Search across crystals that contain vanadium for a given degree of spin polarisation near the Fermi level

This workflow searches 11 crystals that contain vanadium for a degree of spin polarisation near the Fermi level of 81.24 %, accepting results within 3.00 %. Each candidate is calculated in turn with LDA in CP2K. Structural relaxation was carried out separately, using PBE, before the properties were calculated.

The candidates, with their known values of mean atomic mass, are as follows.

\begin{tabular}{lrr}
\hline
candidate & structure & mean atomic mass (u) \\
\hline
V2SeI2O & P4mm & 75.11 \\
Ca2VAsO6 & I4/m & 30.20 \\
VCo2Si & Heusler & 49.22 \\
Sc3V3Tl2C2 & P-4m2 & 72.05 \\
VO2 & P4\_2/mnm & 27.65 \\
VGaSiC & P3m1 & 40.19 \\
VGaGeC & P3m1 & 51.33 \\
TiV3SnC3 & P3m1 & 44.43 \\
VCo2Pb & Heusler & 94.00 \\
TiVO4 & Cmmm & 27.13 \\
V3Fe3Sn2 & P-6m2 & 69.72 \\
\hline
\end{tabular}

Among crystals that contain vanadium, a higher mean atomic mass has mostly gone with a lower degree of spin polarisation near the Fermi level in earlier results. The search uses this to decide which candidate to try.

The calculation for TiV3SnC3, the first candidate, yields a degree of spin polarisation near the Fermi level of 13.18 %. The result lies below the target. We therefore move to a lower mean atomic mass and try TiVO4 (27.13 u), which gives 97.70 %. Linear estimate for the mean atomic mass at the target: about 30.50 u. Nearest remaining candidate: Ca2VAsO6, at 30.20 u, giving 91.13 %. Since the value is too high, VGaSiC is tried next because of its higher mean atomic mass of 40.19 u. Its result is 32.72 %. After four runs, the workflow stops without finding a suitable crystal. The rule that guided the search, taken together with the values obtained, places the required mean atomic mass between 30.20 u and 40.19 u. No untried candidate lies within that interval. The nearest value came from Ca2VAsO6, with 91.13 %.